**Au (fcc): steering its bulk modulus with the share of Au replaced by Ag**

Calculations with WC in SIESTA 5.4.2 are used to find the share of Au replaced by Ag at which the bulk modulus of Au (fcc) comes to 183.9 GPa, within 4.0 GPa. The available runs cover 0, 25, 50, 75 and 100 % and nothing in between.

We start at 0 % and obtain 193.1 GPa. An extreme setting was tried first, and the result was too high. The settings on the far side of it do not exist, so the search turns to 50 %. This run gives 156.9 GPa. One result at 0 % lies on one side of the target and one at 50 % on the other, so we run at 25 % in between and obtain 174.2 GPa. No setting reaches the target of 183.9 GPa. It lies between the results for the neighbouring settings 0 % and 25 %, but neither is within the tolerance. The closer of the two is 0 %, with 193.1 GPa, and a straight line between the two results meets the target at about 12 %.

The table below lists every run described above, in the order in which it was made.

| share replaced (%) | bulk modulus (GPa) |
|---|---|
| 0 | 193.1 |
| 50 | 156.9 |
| 25 | 174.2 |